Searching crystals of two elements for a given maximum lasting d-shell moment

Which of 10 crystals of two elements has a maximum lasting d-shell moment of 0.40 μB, within 0.06 μB? The maximum lasting d-shell moment is calculated for one candidate at a time, with PBEsol+DMFT in w2dynamics. The crystal structures had been relaxed with r2SCAN before these calculations. The DMFT results are for the paramagnetic state at 600 K. For each candidate, the maximum instantaneous d-shell moment is already available from earlier calculations.

```
candidate           max. instantaneous moment of a d shell (μB)
V2O3 (R-3c)                                                2.06
WMo (Cmmm)                                                 1.73
NiAu (CsCl type)                                           1.01
Ta6Nb (C2/m)                                               1.73
AlNi (C2/m)                                                0.95
AuPd2 (fluorite)                                           0.69
CoCu3 (Cu3Au type)                                         1.77
NiGe2 (fluorite)                                           0.98
TiW (Fd-3m)                                                1.63
TiS2 (P4_2/mnm)                                            1.46
```

The choice here is guided by earlier results for crystals of two elements: a larger maximum instantaneous d-shell moment mostly comes with a larger maximum lasting d-shell moment.

We start with AuPd2, which gives 0.11 μB. To bring the value up, the search moves to a larger maximum instantaneous d-shell moment. With 0.95 μB, AlNi is chosen, and it gives 0.05 μB. For AlNi, the result moved away from the target. This shows that the maximum instantaneous d-shell moment is not the whole story. The search goes on from here. Since the value is too low, we turn to NiAu, with a larger maximum instantaneous d-shell moment of 1.01 μB. The result is 0.39 μB. That matches the target of 0.40 μB, so this is the crystal that was sought.